A crystal with a mean nearest-neighbour distance of 2.522 Å, to within 0.020 Å, is to be found among 12 crystals of space group P-3m1. Each candidate is calculated in turn with r2SCAN in the unnamed code. For all candidates, the mean atomic mass is known beforehand. The values are listed below.

```
candidate  mean atomic mass (u)
SrCaCu2P2                 52.79
PtAs2                    114.97
Zr2PC                     56.36
HfTi2C3                   51.71
LaAl2Ga2                  66.46
GeSn2Te3                 115.47
Sc5InN6                   35.30
Hf2TiCN2                  74.15
Nb2VC3                    45.46
PtRh                     149.00
HfNb2C3                   66.72
MgSc2HfO6                 38.87
```

In the earlier results for crystals of space group P-3m1, the mean nearest-neighbour distance was mostly larger for crystals whose mean atomic mass is higher. This trend guided the order in which candidates were examined.

For the first candidate, HfTi2C3, a value of 2.208 Å is found.

With the result too low, Hf2TiCN2 is taken next, as its mean atomic mass of 74.15 u is higher. It gives 2.225 Å.

The last value lies below the target. Moving to a higher mean atomic mass, PtAs2 (114.97 u) is calculated, and 2.529 Å is obtained.

The target 2.522 Å is thereby met, so this crystal was taken as the one looked for.